We sought the biaxial strain in the (110) plane at which the mean nearest-neighbour distance of Sr2ZrHfO6 (I4/m) reaches 2.1563 Å to within 0.0020 Å, using PBE calculations in Quantum ESPRESSO 7.5. Runs are available at -3, -2, -1 and 0 % and at no other settings.

The first run was performed at 0 % and gave 2.1999 Å. The current result was too high, and given that stretching a crystal usually moves its atoms apart, the appropriate next setting was −1 %. This run returned 2.1855 Å.

A linear estimate based on the last two runs places the target near −3.0 %. We therefore calculated at −3 %, the closest available setting, and obtained 2.1575 Å. The result is within the tolerance, and no further runs were needed. In total the search took three runs.